This section describes a search for the biaxial strain in the (001) plane that brings the in-plane stress of Ni2Pt2Si3Ge (Pm) to −1.85 GPa, within 0.40 GPa. All runs use PET-OMat-S in UPET. Calculations are available only at the following settings: -1.6, -0.8, +0.8 and +1.6 %.

A first calculation is carried out at +0.8 %. It gives 1.81 GPa. With the value too high, the relation that more stretching needs more tensile stress determines the side on which to continue. The run at −1.6 % returns −4.16 GPa.

Fitting a straight line to the two most recent runs gives an estimate of about −0.67 %. The nearest setting that can be used is −0.8 %, where the result is −2.04 GPa. This value agrees with the target of −1.85 GPa within the tolerance, so no further run is required.